The question for CoNiRuSi6 (P3m1) is this: at which biaxial strain in the (0001) plane does its volume per atom come to 13.71 Å³, within 0.02 Å³? Calculations with PBEsol in VASP will tell us. Here the choice is limited: a run can be performed at 0, +1, +2 and +3 %, and at no other setting.

Starting at 0 %, we obtain 13.37 Å³.

To correct a value that is too low, we use the fact that stretching a crystal usually gives it more volume. It points to +1 % as the next setting, for which we find 13.54 Å³.

A linear estimate from the last two runs places the target near +2.0 %. The nearest setting we can use is +2 %, and there the calculation gives 13.71 Å³.

The result therefore lies close enough to the target of 13.71 Å³, and we stop after three runs.

All of the runs described above appear in the table below, which keeps them in the order in which they were made.

| strain (%) | volume per atom (Å³) |
|---|---|
| 0 | 13.37 |
| 1 | 13.54 |
| 2 | 13.71 |